Finding the pressure that gives Ti (hcp) the wanted shortest interatomic distance

For Ti (hcp), we want the pressure at which its shortest interatomic distance equals 2.850 Å within 0.003 Å. Runs with PBEsol in the unnamed code settle this. Only the settings -2, -1, 0, 0.9, 4.5, 9, 15 and 30 GPa were available for the calculations.

Our first run is at 30 GPa, and it comes out at 2.679 Å. The value so far is too low. Since pressure usually brings the atoms closer together, the next setting should lie on the side that corrects this, so we try 9 GPa, which gives 2.781 Å.

A straight line through the last two runs reaches the target at about -5.21 GPa. The nearest available setting is -2 GPa, which gives 2.857 Å. Drawing a straight line through the last two results, we expect the target at about -0.99 GPa. The nearest setting we can use is -1 GPa. It gives 2.849 Å. The result is within the tolerance, so the search is complete after four runs in total.

The table below lists all the runs described above, in the order in which they were made.

| pressure (GPa) | shortest distance (Å) |
|---|---|
| 30 | 2.679 |
| 9 | 2.781 |
| -2 | 2.857 |
| -1 | 2.849 |